### Finding a crystal with a chosen formation energy among crystals that contain gallium

There are 14 crystals that contain gallium to choose from. We want one whose formation energy is -0.5492 eV/atom, within 0.0400 eV/atom, and we calculate one candidate at a time with r2SCAN in GPAW 26.7.0.

Earlier calculations give the mean nearest-neighbour distance of each candidate. The table below lists these values.

| candidate | mean nearest-neighbour distance (Å) |
|---|---|
| V4GaS8 (F-43m) | 2.30 |
| GaCuSiSe4 (Ama2) | 2.32 |
| Al3GaSb4 (P-43m) | 2.67 |
| GaCd2CuSe4 (I-42m) | 2.49 |
| NaGaSe2 (I-42d) | 2.53 |
| Ta3Nb3GaPt (R3) | 2.64 |
| Ga3In5Te8 (C2) | 2.77 |
| GaH2F (P4/mmm) | 1.77 |
| Al5GaN6 (P31m) | 1.90 |
| GaHgTe2 (I4/mcm) | 2.84 |
| Ga2Mo (P6_3/mmc) | 2.52 |
| LiGaSe2 (Pna2_1) | 2.44 |
| Ga2In3Sb5 (Cm) | 2.72 |
| AlGa3In2Sb6 (P3m1) | 2.69 |

We can make use of earlier results for crystals that contain gallium. In those, the mean nearest-neighbour distance and the formation energy mostly rise together, so a larger mean nearest-neighbour distance points to a higher formation energy. First in line is NaGaSe2. The calculated formation energy is -1.0175 eV/atom. That is too low, so next we pick a crystal with a larger mean nearest-neighbour distance: GaHgTe2, at 2.84 Å. It gives -0.1686 eV/atom. Drawing a straight line through the last two results, we expect the target near a mean nearest-neighbour distance of 2.70 Å. The closest remaining candidate is AlGa3In2Sb6 at 2.69 Å, and it gives -0.2175 eV/atom. That is too high, so next we pick a crystal with a smaller mean nearest-neighbour distance: Ta3Nb3GaPt, at 2.64 Å. It gives -0.3167 eV/atom. The search ends here without a match. Judging by the results so far and the rule that guided the search, the wanted crystal should have a mean nearest-neighbour distance between 2.53 Å and 2.64 Å. None of the untried candidates falls in that range. The closest result came from Ta3Nb3GaPt, at -0.3167 eV/atom.